The search covers 12 crystals that contain oxygen and looks for a volume per atom of 11.56 Å³ ± 0.30 Å³. Each candidate gets its own PBE+U calculation in VASP. The table gives the known mean atomic mass of each candidate.

```
candidate    structure  mean atomic mass (u)
CaCuTeO           Pmmm                  61.8
GdTlO2            Pnma                  98.4
MgCr4FeO8         Imm2                  29.7
KMn2Mo2O10        C2/m                  33.4
Sr3TaCoO7         Aea2                  51.2
VFeCuO4         C222_1                  33.5
Na2CoO2F         P-3m1                  26.0
CaMnSiO5          C2/c                  25.4
LiMnSiO4    P2_12_12_1                  22.0
Ba2CrFeO5           Cc                  51.4
VFeNiO4             Cc                  32.8
Sr4Co6WO16        Fmm2                  42.4
```

Earlier results on crystals that contain oxygen guide the selection. Where the mean atomic mass is higher, the volume per atom is mostly larger as well.

The first candidate is KMn2Mo2O10, with a volume per atom of 16.28 Å³. The value is too high. Next comes CaMnSiO5, with a lower mean atomic mass of 25.4 u, and it gives 11.33 Å³. This crystal meets the target of 11.56 Å³. The search ends after two runs.